### Worked example: a target transverse speed of sound among crystals that contain aluminium

Problem: 8 crystals that contain aluminium are candidates for a transverse speed of sound of 2.5 km/s, within 0.1 km/s. We calculate them one by one with r2SCAN+D4 in VASP 6.6.1.

Start from mean nearest-neighbour distance, known for each candidate from earlier calculations.

```
candidate	mean nearest-neighbour distance (Å)
GaAlSb2 (P3m1)	2.65
AlN (zinc blende)	1.89
AlP (zinc blende)	2.36
Al2Au (antifluorite)	2.59
AlB2AsP2 (I-4m2)	2.08
AlGaIn2As4 (Pmm2)	2.51
AlGaIn2As2P2 (Pmm2)	2.45
GaAlAs2 (P3m1)	2.44
```

Earlier results for crystals that contain aluminium show mean nearest-neighbour distance and transverse speed of sound mostly moving in opposite directions: a larger mean nearest-neighbour distance, a lower transverse speed of sound. The next candidate is chosen accordingly. We start with AlGaIn2As2P2: 2.9 km/s. Since the value is too high, AlGaIn2As4 follows, its mean nearest-neighbour distance being larger at 2.51 Å. It yields 2.7 km/s. Linear estimate from the last two results: a mean nearest-neighbour distance of about 2.57 Å. The closest remaining candidate is Al2Au, at 2.59 Å. It gives 2.4 km/s. The search ends here: this crystal is the one sought, after three runs.